Which strain along [0001] under uniaxial stress brings Cd2SiGeO6 (R3) to the wanted band gap

I searched for the strain along [0001] under uniaxial stress at which the band gap of Cd2SiGeO6 (R3) is 2.60 eV, give or take 0.01 eV, using r2SCAN in the unnamed code. Keep in mind that the calculations can only be done at 0, +0.8, +1.6 and +2.4 %.

Starting at +2.4 %, the calculation gave 2.52 eV.
After the first result came back too low at an end of the range, the search could only go one way. +1.6 % was next in line and returned 2.60 eV.
Since that falls inside the tolerance, no further runs were needed. In total it took two runs.